The aim is to establish the biaxial strain in the (0001) plane for which the mean nearest-neighbour distance of ZrN (NiAs type) lies within 0.0020 Å of 2.2622 Å. To this end, runs at several settings were made with PBEsol in VASP. The available settings are restricted to -4.5, -3, -1.5 and 0 %, and no intermediate values can be computed.

At 0 %, the starting point, the result is 2.2780 Å. The value obtained so far is too high. Since stretching a crystal usually moves its atoms apart, the next run is made at −1.5 %, which gives 2.2627 Å. This result agrees with the target of 2.2622 Å within the tolerance, and the search ends after two runs.